# Volume per atom of Ga4TeSe3 (P3m1) as a function of strain along [0001] under uniaxial stress

At what strain along [0001] under uniaxial stress does the volume per atom of Ga4TeSe3 (P3m1) come to 25.898 Å³, within 0.020 Å³? To answer this, we carried out PBE+D3(BJ) calculations with VASP. The setting can take only the values -0.5, 0, +0.5 and +1 %, and no other values were available for the calculations.

The first run, at 0 %, gives 25.716 Å³.

Our value is too low. We know that stretching a crystal usually gives it more volume, so the next setting to try is +1 %, and it yields 25.910 Å³.

With this, the target of 25.898 Å³ is met within the tolerance, and the search is finished after two runs.

By interpolation between the runs, the exact value of 25.898 Å³ corresponds to about +0.938 %.